The target is a density of 5.97 g/cm³ for Al4W (Cm), within 0.01 g/cm³. I varied the biaxial strain in the (010) plane and calculated each setting with PET-OMat-S in UPET 0.3.1. At the moment the only settings I can compute are -1, -0.5, 0, +0.5 and +1 %.

At 0 %, the first result is 6.01 g/cm³.

The current value is too high. The relevant fact here is that stretching a crystal usually lowers its density. Following it, the next setting is +0.5 %. That run gives 5.97 g/cm³.

This is close enough to 5.97 g/cm³. The search ends after two runs.